### Selecting from crystals that contain aluminium a crystal with a chosen band gap

Among 14 crystals that contain aluminium, we look for one whose band gap is 4.23 eV, to within 0.10 eV. Each candidate is calculated in turn with PBE, using SIESTA. The geometry of each crystal comes from an earlier relaxation with PBEsol, which is a different method from the one used here.

What we know in advance is the mean atomic mass of each candidate, shown in the table below.

| candidate | structure | mean atomic mass (u) |
|---|---|---|
| YSc2AlN4 | P2/m | 33 |
| AlGa7Sb2P6 | Pm | 59 |
| AlAuRu3B7 | Pm | 50 |
| Sc2AlInN4 | R-3m | 36 |
| Ti3Nb2Al3 | P6_3/mcm | 51 |
| La2AlGaNi8 | P-6m2 | 70 |
| ScAl2GaO6 | Cm | 26 |
| Ta2AlC3 | Cmcm | 71 |
| YAlInN3 | P3m1 | 45 |
| YAlGa2N4 | Pm | 39 |
| Sc3Al3InN7 | I4mm | 31 |
| Al3Co2Ir | P4/mmm | 65 |
| Al5B3N8 | Cm | 17 |
| Al2AsP | Ima2 | 40 |

Within crystals that contain aluminium, earlier results show a higher mean atomic mass mostly paired with a smaller band gap, and this is what guides the choice here.

The first candidate is AlGa7Sb2P6, whose band gap comes out as 0.15 eV. The result lies below the target. We therefore turn to a crystal with a lower mean atomic mass, namely ScAl2GaO6 (26 u), and obtain 3.73 eV. A straight line through the last two points meets the target at a mean atomic mass of about 21 u. The nearest candidate left, Al5B3N8 with 17 u, gives 4.27 eV. Its result lies within the tolerance of the target, so this is the crystal sought, found after three runs.